The workflow calculates the Young's modulus of 9 crystals of space group P3m1 that contain phosphorus, one at a time. It stops when a result lies within 2.0 GPa of 100.5 GPa. The calculations use PET-OMAD-S in UPET. The table below gives the known formation energy of each candidate. The values are taken from earlier calculations.

```
candidate  formation energy (eV/atom)
Ga6As5P                        -0.322
Al4AsP3                        -0.525
Al2GaPN2                       -0.640
Mg2ZnAsP                       -0.496
Mg2HgAsP                       -0.360
Mg2CuAsP                       -0.362
Mg2CdAsP                       -0.438
In3SbP2                        -0.114
AlIn3Sb3P                      -0.080
```

For crystals of space group P3m1 that contain phosphorus, earlier results show a trend. Where the formation energy is higher, the Young's modulus is mostly lower. The choice of candidates follows this trend. Candidate one is AlIn3Sb3P. It yields 57.4 GPa. The result lies below the target. The search moves to a lower formation energy. The next candidate is Ga6As5P, with -0.322 eV/atom. It yields 95.7 GPa. Fitting a straight line to the last two results gives a formation energy of about -0.352 eV/atom. Of the candidates left, Mg2HgAsP is closest, with -0.360 eV/atom. It yields 59.1 GPa. For Mg2HgAsP, the value went the wrong way. The formation energy alone does not determine the result. The search goes on. Since the value is too low, the next crystal needs a lower formation energy. Al4AsP3 has a formation energy of -0.525 eV/atom. Its calculated value is 101.0 GPa. The target of 100.5 GPa is met by this crystal. The search stops after four runs.